The refractive index of crystals of space group Fm-3m that contain oxygen: a search for a target value

We search among 12 crystals of space group Fm-3m that contain oxygen for one whose refractive index equals 2.12 to within 0.03. Each candidate is calculated in turn, using PBE in VASP.

From earlier calculations, we know the band gap of each candidate. The values are collected in the table below.

```
candidate,band gap (eV)
Ba2MgWO6,2.829
Sr2TaAlO6,3.598
Sr2TiSnO6,3.037
Ba2LuNbO6,2.981
ZrTiGe2O6,1.631
KLaTi2O6,1.712
BaSrZr2O6,3.235
Ba2YTaO6,3.378
HfTiPb2O6,2.407
Ba2LaNbO6,3.076
Sr2AlSbO6,1.851
Ba2ZrPbO6,1.916
```

Among crystals of space group Fm-3m that contain oxygen, a larger band gap has mostly gone together with a lower refractive index in earlier results, and the search uses this to decide which candidate to try.

Taking HfTiPb2O6 first, we obtain 2.71. Being above the target, the result points toward a larger band gap, so we calculate Sr2TaAlO6 (3.598 eV) and find 2.08. A linear estimate from the last two results places the target at a band gap of roughly 3.522 eV. Among those left, Ba2YTaO6, with 3.378 eV, is nearest, and its result is 2.15. This crystal is therefore the one the search was looking for.